We ask at which strain along the line at right angles to a shortest lattice vector under uniaxial stress the minimum direct gap of MoSeS (single layer) reaches 1.72 eV, within 0.01 eV. We answer this with LDA calculations in FLEUR. Calculations are available only at -0.8, 0, +0.8 and +1.6 %.

Our first run uses −0.8 % and returns 1.79 eV. A value that is too high results from the first, extreme setting. Only the settings on one side stay in play. 0 % follows and gives 1.75 eV.

The last two runs define a straight line. This line meets the target at about +0.60 %. We use +0.8 %, the nearest available setting, and obtain 1.72 eV. With this result inside the tolerance, the search stops.

The runs described above are collected below in the order performed.

```
strain (%)  minimum direct gap (eV)
−0.8                           1.79
0                              1.75
0.8                            1.72
```